For SiGe (zinc blende), the biaxial strain in the (001) plane giving a minimum direct gap of 1.62 eV, to within 0.01 eV, was sought through a series of calculations with PBEsol in ABINIT 10.8.3. At no setting other than -1, -0.5, 0, +0.5 and +1 % was a run possible.

The first run, at −0.5 %, gave 1.66 eV. With the result too high and no direction yet known, the next run was placed at −1 %. It gave 1.70 eV. A straight line through the last two runs reached the target at about 0.00 %. The nearest available setting, 0 %, gave 1.62 eV. The result lay within the tolerance around the target of 1.62 eV, so no further run was made.